## Searching films with (110) faces for a target density of states near the Fermi level

Among 12 films with (110) faces, which one has a density of states near the Fermi level of 0.364 states/eV per atom, within 0.030 states/eV per atom? We calculate the density of states near the Fermi level one candidate at a time with PBEsol in CP2K.

From earlier calculations we already know the mean nearest-neighbour distance of each candidate, which is listed here:

```
candidate	crystal structure	film	mean nearest-neighbour distance (Å)
B7As5P2(110)	–	12 Å, P at the surface	2.022
Ti2CN(110)	P4/mmm	8.5 Å	2.060
AlPt(110)	CsCl type	8.6 Å	2.580
NiPdSiGe(110)	Pmm2	7.0 Å	2.424
TaNbV3(110)	–	8 Å, Nb at the surface	2.503
TaVRu2(110)	P4/mmm	10.3 Å	2.562
Re2W5(110)	C2/m	8.6 Å	2.602
TiNbRu2(110)	Heusler	6.6 Å	2.620
SrCd(110)	–	11 Å, Sr at the surface	3.367
Ni2Ir7Ru5Si14(110)	–	15 Å, Ni at the surface	2.455
V3W2(110)	–	11 Å, W at the surface	2.562
IrRuSi2(110)	–	15 Å, Ru at the surface	2.472
```

What guides the choice is a trend in earlier results for films with (110) faces: where the mean nearest-neighbour distance is larger, the density of states near the Fermi level is mostly higher too. The first candidate is V3W2(110), with a density of states near the Fermi level of 1.010 states/eV per atom. The result is too high, so a crystal with a smaller mean nearest-neighbour distance comes next: B7As5P2(110), with a mean nearest-neighbour distance of 2.022 Å. It gives 0.059 states/eV per atom. Drawing a straight line through the last two points, the target should sit near a mean nearest-neighbour distance of 2.195 Å. The closest remaining candidate is Ti2CN(110), at 2.060 Å, which gives 0.241 states/eV per atom. Since that is too low, NiPdSiGe(110), with a larger mean nearest-neighbour distance of 2.424 Å, is next. Result: 0.382 states/eV per atom. This is the one we wanted, and the search ends after four runs.